We are looking for a crystal among 10 crystals that contain beryllium whose transverse speed of sound is 1.9 km/s, to within 0.1 km/s. Each candidate is calculated with PBEsol in the unnamed plane-wave code, one after the other.

For each candidate, the mean nearest-neighbour distance is known from previous calculations, as listed below.

| candidate | mean nearest-neighbour distance (Å) |
|---|---|
| Mg3Be2CdTe6 (Cm) | 2.5795 |
| Mg2BeCd2Te5 (R3m) | 2.6815 |
| CaBeO4 (P2_1/c) | 1.6626 |
| BeAl2SiN4 (I-42m) | 1.7961 |
| Na2BeSnS4 (I-4) | 2.3103 |
| Mg2Be2TeSe3 (R3m) | 2.3735 |
| Be3CuS4 (P-43m) | 2.1163 |
| BeCu2GeTe2Se2 (C2) | 2.3547 |
| ZnBeS2 (I-42d) | 2.1575 |
| Zn3Be2SeS4 (I-4m2) | 2.2322 |

Among crystals that contain beryllium, a larger mean nearest-neighbour distance has mostly gone together with a lower transverse speed of sound in earlier results. That trend helps decide which candidate to try next.

A first run for CaBeO4 yields 4.1 km/s. That is too high, so the next candidate should have a larger mean nearest-neighbour distance. We chose ZnBeS2, whose mean nearest-neighbour distance is 2.1575 Å, and it gives 3.7 km/s. The result is above the target, which points to a crystal with a larger mean nearest-neighbour distance. Next is Mg3Be2CdTe6 (2.5795 Å), giving 1.9 km/s. This crystal meets the target within the tolerance, so no further candidates were needed after three runs.